The question addressed here is at which share of Hf replaced by Ti the lattice parameter b of ZrHf3TeSe7 (single layer) reaches 12.6014 Å, within 0.0300 Å, and calculations with GPAW at the PBEsol level are used to answer it. Calculations are available only at 0, 33.3, 66.7 and 100 %, so the answer has to be drawn from these settings.

A calculation at 100 % provides the starting value of 12.3682 Å. A value that is too low at the very end of the range leaves only the settings on one side to be tried, and the search accordingly moved to 33.3 %, where the result was 12.7729 Å.

A straight line through the last two runs reaches the target at about 62 %, and the nearest available setting, 66.7 %, gives 12.5851 Å. Since this meets the target of 12.6014 Å within the tolerance, the search ended here, having required three runs in all.